**Share of S replaced by Te required for a target volume per atom in Zn6SeS5 (P-4m2)**

The aim is to find the share of S replaced by Te at which the volume per atom of Zn6SeS5 (P-4m2) reaches 23.5 Å³, within 0.4 Å³. This is determined from Stillinger-Weber calculations in LAMMPS. No runs can be made at settings other than 0, 40, 60, 80 and 100 %.

A first run at 80 % yields 26.0 Å³.
This is above the target, and one run does not show which direction lowers it, so a second run is made at 60 %. It gives 24.7 Å³.
A linear estimate based on the last two runs gives roughly 42 %. The next run uses 40 %, nearest to that, and yields 23.3 Å³.
The value falls inside the tolerance, which ends the search.